Here it is shown how the strain along [010] under uniaxial stress can be found at which the volume per atom of Cd4Te2SeS (Pm) equals 32.26 Å³ to within 0.01 Å³. Each run is a calculation with PBE in CP2K. Runs are restricted to a fixed set of settings, namely -0.5, 0, +0.5 and +1 %.

At 0 %, the first run gives 32.21 Å³. A value that is too low has been obtained. As stretching a crystal usually gives it more volume, the next run is made at +1 %. This run yields 32.32 Å³. A linear estimate from the last two runs puts the target at about +0.45 %. Since the nearest setting that can be used is +0.5 %, the next run is made there. It gives 32.26 Å³. This is within the tolerance, so the search is complete.